To find the biaxial strain in the (010) plane at which Si3Ge (Imm2) attains a mean nearest-neighbour distance of 2.3996 Å, within 0.0006 Å, we performed a series of SevenNet-0 calculations with SevenNet. Since runs are possible only at 0, +0.5, +1 and +1.5 %, the answer is restricted to these values.

We began at 0 %, where the calculation yields 2.3876 Å. It is known that stretching a crystal usually moves its atoms apart. As the current result was too low, this pointed to +1 % as the next setting, and the run there gave 2.3968 Å.

Drawing a straight line through the last two points suggests that the target is reached at roughly +1.30 %. At the nearest available setting, +1.5 %, the calculation yields 2.3998 Å. This value lies within the tolerance, so the search was complete after three runs.